At which strain along [11-20] under uniaxial stress does TiSn2Se4S2 (P3m1) have a density of 5.327 g/cm³? A deviation of up to 0.005 g/cm³ is accepted. The search uses PBE+D3(BJ) calculations run in GPAW. Calculations can be performed at -2, -1, 0, +1 and +2 % and at no other setting.

The first setting is -1 %. It yields 5.379 g/cm³.
Status: the value is too high. Known relation: stretching a crystal usually lowers its density. Next setting: 0 %. Result: 5.353 g/cm³.
A linear estimate from the last two runs gives about +1.0 %. The closest setting available is +1 %. The run there gives 5.329 g/cm³.
This matches the target of 5.327 g/cm³ closely enough. The search ends.